At which biaxial strain in the (11-20) plane does the volume per atom of MgCdSn2O6 (R3) come to 12.09 Å³, within 0.02 Å³? We answered this with SevenNet-l3i5+D3(BJ) calculations in SevenNet 0.13.0. Only -1.5, -0.75, 0, +0.75 and +1.5 % are available as settings for the runs.

Starting at 0 %, we obtain 12.31 Å³.

The current result is too high. Because stretching a crystal usually gives it more volume, the search moved to −0.75 %, which gave 12.20 Å³.

From a straight line through the last two results, the target lies at about −1.50 %. At −1.5 %, the closest setting, the value is 12.09 Å³.

The search stops here, since the result matches 12.09 Å³ within the tolerance.